The search covers 12 films that contain scandium and seeks an electron affinity of 3.25 eV, within 0.04 eV. The electron affinity of each candidate is calculated separately with PBEsol in GPAW 26.7.0.

Earlier calculations provide the mean nearest-neighbour distance for all candidates. These values are collected below.

```
candidate          crystal structure   film  mean nearest-neighbour distance (Å)
Sc2InN3(110)                  I4/mmm  6.8 Å                                 2.20
ScInSe3(11-20)              P6_3/mmc  4.3 Å                                 2.59
ScTaO4(100)                    I-4m2  3.9 Å                                 1.93
ScCuSe2(110)                   I-42d  6.0 Å                                 2.38
Sc2GeS4(100)                   I-4m2  7.8 Å                                 2.46
ScAlIn2As4(11-20)               P3m1  6.3 Å                                 2.54
Sc2O3(0001)                    P-3m1  5.5 Å                                 2.11
ScInO3(0001)                     R-3  4.8 Å                                 2.01
ScInN2(110)                   P4/mmm  9.1 Å                                 2.21
ScAlN2(010)                     C2/m  4.5 Å                                 1.99
Sc2GeTe4(100)                  I-4m2  8.7 Å                                 2.79
Sc2TeSeO(11-20)                  R3m  5.5 Å                                 2.32
```

Within films that contain scandium, earlier results link a larger mean nearest-neighbour distance to a larger electron affinity in most cases. The candidates are chosen accordingly.

The search starts with ScAlN2(010), whose electron affinity comes out as 3.48 eV. Too high a value calls for a smaller mean nearest-neighbour distance, so ScTaO4(100) (1.93 Å) follows. It gives 3.23 eV. With this result the search for a crystal matching 3.25 eV is complete.